## Search over strain along [100] under uniaxial stress for a target density in Si3Sn6Pb (Cm)

This entry records the search for the strain along [100] under uniaxial stress at which the density of Si3Sn6Pb (Cm) reaches 5.575 g/cm³, within 0.007 g/cm³. Each run is an r2SCAN calculation performed in VASP 6.6.1. Calculations are available only at the following settings: -4.5, -3, -1.5 and 0 %.

A first calculation at 0 % returns 5.436 g/cm³. So far the result is too low. It is known that stretching a crystal usually lowers its density. The search therefore moves to -1.5 %, which yields 5.484 g/cm³. Linear estimation from the two latest results suggests a setting of about -4.3 %. The nearest one available, -4.5 %, returns 5.577 g/cm³. This is close enough to the target of 5.575 g/cm³ to satisfy the tolerance. The search therefore ends, having required three runs.